Among 11 crystals that contain oxygen, the task is to find a crystal whose volume per atom is 7.953 Å³ to within 0.200 Å³. The volume per atom is calculated with r2SCAN+D3(BJ)-ATM, in the unnamed plane-wave code, candidate by candidate.

The mean atomic mass of each candidate is already known and is listed below.

```
candidate   structure  mean atomic mass (u)
MgZn3Cd2O6       P31m                  45.1
Ba2ZrHfO6      P4/mmm                  64.0
LaGaO3           R-3c                  51.3
Ba2ScTaO6       Fm-3m                  59.7
Al2O3            C2/m                  20.4
CaTiO3           P4mm                  27.2
MgZnO2           C2/m                  30.4
InBrO            Fddd                  70.2
MgSiO3           Cmcm                  20.1
NbO2         P6_3/mmc                  41.6
Sn2As2O7        Fd-3m                  45.4
```

In crystals that contain oxygen, as earlier results show, a larger volume per atom mostly accompanies a higher mean atomic mass. The search uses this as a guide. Starting with Ba2ZrHfO6, the calculated volume per atom is 14.639 Å³. Too high, so the search moves to a lower mean atomic mass and takes Al2O3, with 20.4 u. The result is 9.306 Å³. That is too high. The next candidate has a lower mean atomic mass: MgSiO3 (20.1 u), which gives 8.066 Å³. The search ends with MgSiO3: 8.066 Å³, within tolerance, after three runs.